Finding the pressure that gives Ti2MoN3 (Immm) a target lattice parameter c

This section finds the pressure that gives Ti2MoN3 (Immm) a lattice parameter c of 9.04 Å. The tolerance is 0.01 Å. r2SCAN calculations in VASP are used. The choice of setting is limited to 0, 4, 8 and 12 GPa.

A first calculation at 8 GPa yields 9.08 Å.

The value so far is too high. Since pressure usually shortens the lattice parameters, the next setting is 12 GPa. It gives 9.04 Å.

This value is within the tolerance of the target. The search took two runs in total.